This search looked for a crystal among 9 crystals that contain zirconium whose Young's modulus came to 364.29 GPa within 7.00 GPa, calculating each candidate in turn with PET-OMat-S in UPET. The following table gives the formation energy of the candidates, as found in earlier calculations.

```
candidate        structure  formation energy (eV/atom)
Zr2Hf4Ni3Pt3Ge6       Pmm2                       -0.85
ZrHfTi2Si8            Amm2                       -0.57
ZrHf4N5               Immm                       -1.81
Zr2TaGe6              C222                       -0.44
Zr6ZnNi               Pm-3                       -0.09
ZrHfTiN3              I4mm                       -1.78
ZrHfTi2N4             P2/m                       -1.77
ZrSi5N8                I-4                       -1.02
ScZrN2                Pmmn                       -1.93
```

For crystals that contain zirconium, earlier results showed that the Young's modulus was mostly lower where the formation energy was higher. The search made use of this. The first candidate was Zr2Hf4Ni3Pt3Ge6, with a Young's modulus of 174.04 GPa. The result fell short of the target, and ScZrN2, whose formation energy was -1.93 eV/atom, was chosen for its lower formation energy. It gave 368.11 GPa. With this result, the crystal that had been sought was found after two runs.